Target: a shear modulus of 128.1 GPa, within 6.0 GPa. Candidates: 13 elemental crystals. Method: r2SCAN in GPAW 26.7.0, one candidate at a time. For each candidate, the volume per atom is known from earlier calculations. The table shows these values.

```
candidate  structure  volume per atom (Å³)
W                bcc                  16.0
C             I4/mmm                   5.9
Ti            P6/mmm                  17.0
Si          P6_3/mmc                  20.2
Li               fcc                  21.1
Cu               hcp                  11.6
K                bcc                  74.0
Si           diamond                  20.2
Si            I4/mmm                  21.3
Te            P3_121                  36.0
Si              C2/m                  21.0
Li               bcc                  21.2
Mo               bcc                  15.7
```

Among elemental crystals, a larger volume per atom mostly goes with a lower shear modulus. Earlier results show this, and the search uses it. First candidate: Li (bcc). Result: 4.3 GPa. The result is below the target. Next is C, whose volume per atom is smaller, at 5.9 Å³. It gives 444.9 GPa. By a straight line through the last two points, the target lies at a volume per atom near 16.9 Å³. We pick Ti, with 17.0 Å³. It gives 71.4 GPa. A straight line through the last two results puts the target at a volume per atom of about 15.3 Å³. Among those left, Mo comes nearest (15.7 Å³). It gives 125.1 GPa. This crystal is the match. The search took four runs.